### Screening crystals of space group Pm that contain nitrogen for a prescribed band gap

Among 13 crystals of space group Pm that contain nitrogen, one is to be found whose band gap equals 2.182 eV within a tolerance of 0.100 eV. The candidates are calculated one after another, with WC in GPAW 26.7.0. The geometries were taken from an earlier relaxation carried out with PBEsol.

The following table gives the known mean atomic mass of every candidate.

```
candidate	mean atomic mass (u)
Al2GaAsN4	31.83
Si2GeSn3N8	42.64
ZrHf2BCN	80.84
SiGeSn4N8	49.12
GeSn5N8	55.59
Si3Ge3N8	29.59
Sc4AlInN6	33.81
Al2GaInN4	36.82
GaIn3N4	58.78
Si5GeN8	23.22
AlGaIn2N4	47.80
Si2Ge3SnN8	36.06
Si4GeSnN8	29.70
```

The selection is guided by earlier results for crystals of space group Pm that contain nitrogen, in which a higher mean atomic mass mostly accompanies a smaller band gap.

1. The first candidate chosen is AlGaIn2N4. Its band gap is calculated as 0.823 eV.
2. A value below the target calls for a crystal with a lower mean atomic mass. The choice falls on Si4GeSnN8 (29.70 u), which yields 2.753 eV.
3. If the last two results are joined by a straight line, the target corresponds to a mean atomic mass of roughly 35.05 u. Among those not yet calculated, Si2Ge3SnN8 (36.06 u) is nearest, and the result is 2.185 eV.

This crystal meets the target within the tolerance, and no further candidates are examined after three runs.